Finding the biaxial strain in the (100) plane at which TaVO4 (Cmmm) reaches a wanted density

Here I determine the biaxial strain in the (100) plane at which TaVO4 (Cmmm) reaches a density of 7.257 g/cm³, within 0.010 g/cm³, by calculation with PBE in VASP. Only the following settings can be computed: -1, -0.5, 0, +0.5 and +1 %.

Starting at -1 %, I get 7.377 g/cm³. The result is too high. I know that stretching a crystal usually lowers its density, so the next setting is -0.5 %. It gives 7.316 g/cm³. A linear estimate from the last two runs puts the target at about -0.02 %. I use the nearest setting, 0 %, and obtain 7.255 g/cm³. The run at 0 % gives 7.255 g/cm³, which lies within the tolerance. So the answer is 0 %, found in three runs.